# Finding the biaxial strain in the (0001) plane that gives SnC (P6_3mc) a chosen band gap

For SnC (P6_3mc), the band gap is to reach 1.712 eV, within 0.010 eV. The biaxial strain in the (0001) plane needed for this is found with HSE06@PBE calculations in GPAW 26.7.0. Before these calculations, the structures were relaxed with PBEsol. The available runs are limited to -1.6, -0.8, 0, +0.8 and +1.6 %.

At 0 %, the first run gives 1.661 eV. The value is too low. The direction is not yet known. A second run at -1.6 % gives 1.743 eV.

A straight line through the last two points crosses the target at about -1.00 %. The run at -0.8 %, the nearest setting, gives 1.710 eV. This is within the tolerance. The search ends here.